Which share of Ga replaced by Al gives GaInSeS (Pm) the wanted lattice parameter b

I looked for the share of Ga replaced by Al that gives GaInSeS (Pm) a lattice parameter b of 3.820 Å, allowing 0.001 Å either way. The calculations use PBE+D3(BJ) in GPAW. The available runs cover 0, 25, 50, 75 and 100 % and nothing in between.

My first calculation is at 100 %. It gives 3.795 Å.

My first run used a setting at one end of the available range, and the value came out too low. That left only the settings on one side. I ran 75 % next, and it gave 3.800 Å.

Right direction, but not far enough. At 50 % the result is 3.806 Å.

The value moved toward the target but not enough, so I try 25 %, further along. It gives 3.817 Å.

The last step went the right way but not far enough, so I go further, to 0 %. It gives 3.820 Å.

This lies close enough to the target of 3.820 Å, and I stopped after five runs.

Each run discussed in this entry appears in the following table, in the order it was made.

```json
[
  {"share replaced (%)": 100, "b (Å)": 3.795},
  {"share replaced (%)": 75, "b (Å)": 3.800},
  {"share replaced (%)": 50, "b (Å)": 3.806},
  {"share replaced (%)": 25, "b (Å)": 3.817},
  {"share replaced (%)": 0, "b (Å)": 3.820}
]
```